Which share of Ti replaced by Hf gives TiO2 (P4_2/mnm) a lattice parameter a of 4.7236 Å, to within 0.0100 Å? Calculations with PBE in CP2K 2026.2 are used to find out. Consider only 0, 25, 50, 75 and 100 %, since runs at any other setting are not possible here.

A first calculation at 25 % gives 4.6925 Å. The first value lies below the target. A second run at 0 % is needed to find the direction, and it yields 4.6465 Å. Drawing a straight line through the last two results puts the target near 42 %. The closest setting available is 50 %. It gives 4.7445 Å. Result. Between 25 % and 50 % there is no further setting, and the target 4.7236 Å lies between their results. Neither is within the tolerance. The best available choice is 50 %, which gives 4.7445 Å. Interpolating linearly, the target corresponds to about 40 %.